Target volume per atom in crystals of space group I4_1/amd

Among 10 crystals of space group I4_1/amd, the target is a volume per atom of 9.6 Å³ to within 0.5 Å³. Calculations use PBE in Quantum ESPRESSO and treat one candidate at a time.

Known values of mean atomic mass for all candidates:

```
candidate	mean atomic mass (u)
V2H	34.30
NaScSe2	56.47
BaLi4N2	27.59
LiTiO2	21.70
LiMnF4	22.98
TiCO4	20.65
ZrSnO4	45.66
HfSiO4	45.10
ScCd2	89.93
HfO2	70.16
```

Earlier results show a trend for crystals of space group I4_1/amd. Those whose mean atomic mass is higher mostly have a larger volume per atom, and this guides the selection.

For ScCd2, the first candidate, the volume per atom comes out at 22.0 Å³. The result exceeds the target. Moving to a lower mean atomic mass, we take V2H (34.30 u), which gives 9.6 Å³. This crystal fits the requirement within the tolerance, which completes the search after two runs.